The target is a work function of 4.37 eV for NbAsP (C2/m), with a tolerance of 0.01 eV, and the setting to be varied is the thickness of a film with (100) faces. The calculations are done with PBE in GPAW 26.7.0. Runs can be carried out only at 4, 8, 12.1 and 16.1 Å, so the answer has to be found among these settings.

At 16.1 Å, the first run gives a value of 4.66 eV. With the first run at an extreme setting and its value too high, all remaining choices lay on one side. Of these, 8 Å was taken next. Its result was 4.54 eV. The direction of the last step was right, but its size was not sufficient. At 4 Å, further along, the calculation gives 4.37 eV. This result lies close enough to the target, so no further runs are needed.

The runs discussed so far are summarised in the table below, which keeps the order in which they were performed.

```
thickness (Å),work function (eV)
16.1,4.66
8,4.54
4,4.37
```